The task is to pick out, among 13 crystals that contain germanium, one with a transverse speed of sound of 4.1 km/s, within 0.1 km/s. Each candidate is calculated in turn with PET-OMAD-S in UPET 0.3.1.

Each candidate's volume per atom has been calculated before, and those values are collected below.

```
candidate     structure  volume per atom (Å³)
ZnPtGe2           P-3m1                  17.6
Ti2WSi2Ge4           C2                  14.7
Zr3Ge3N8           R-3m                  11.8
Pd2Pt2SiGe3        I4mm                  15.3
Ge3Sn2Te2Se3        R3m                  25.4
ZnGeAs2           I-42d                  22.4
Si3Ge3SnC            Cm                  19.3
ZrPtGe2          Pmn2_1                  17.3
Ge5C3             P-43m                  14.3
Ge5Sn7             P3m1                  29.6
Ti2WSi5Ge            C2                  13.9
Ge3Sn2Te4Se          Cm                  27.5
ZnCu2GeSe4        I-42m                  21.4
```

The choice is guided by a trend seen in earlier results for crystals that contain germanium: those with a larger volume per atom mostly have a lower transverse speed of sound. The first candidate is ZnGeAs2, and its transverse speed of sound comes out at 2.6 km/s. Since the value is below the target, the search moves to a crystal with a smaller volume per atom, namely Ti2WSi2Ge4 (14.7 Å³), which gives 3.6 km/s. The result falls short, which calls for a crystal with a smaller volume per atom. The choice falls on Zr3Ge3N8, at 11.8 Å³, and the calculation gives 4.3 km/s. Drawing a straight line through the two latest results suggests a volume per atom of roughly 12.6 Å³. The nearest remaining candidate is Ti2WSi5Ge, at 13.9 Å³, which yields 4.2 km/s. With that, the target of 4.1 km/s is met within the tolerance, and the search has found its crystal after four runs.